Which of 17 crystals of space group P3m1 that contain sulfur has a band gap of 0.720 eV, within 0.080 eV? To answer this, the band gap is computed with PBE+D3(BJ), using CP2K 2026.2, for one candidate at a time. The atomic positions and cell shapes were optimized in advance with another method, PBE. Each candidate's mean atomic mass is known beforehand and appears in the following table.

\begin{tabular}{lr}
\hline
candidate & mean atomic mass (u) \\
\hline
Hg3SeS2 & 124 \\
ZnCd2S3 & 64 \\
Hg8Te3SeS4 & 137 \\
Cd6SeS5 & 76 \\
Mg3SeS2 & 36 \\
ZnS & 49 \\
Mg8Te3SeS4 & 49 \\
Cd3SeS2 & 80 \\
Cd2Hg2SeS3 & 100 \\
Mg3TeSeS & 52 \\
CuInS2 & 61 \\
InAgSO & 68 \\
Mg2Cd4Se5S & 77 \\
Cd8Te3SeS4 & 93 \\
K2Ge2CS & 45 \\
Zn2Hg2SeS3 & 88 \\
Mg2Zn3CdSe5S & 65 \\
\hline
\end{tabular}

For crystals of space group P3m1 that contain sulfur, earlier results show a general trend: where the mean atomic mass is higher, the band gap is mostly smaller. This trend guides the choice.

1. The first candidate is ZnCd2S3, whose band gap comes out as 1.161 eV.
2. The value exceeds the target. The next choice is Cd3SeS2, which has a higher mean atomic mass of 80 u, and the calculation gives 0.591 eV.
3. A straight line through the last two results places the target at a mean atomic mass of about 76 u. Of the remaining candidates, Cd6SeS5 comes nearest, with 76 u, and it gives 0.698 eV.

Since this result is within the tolerance of the target value, the search among the candidates is complete.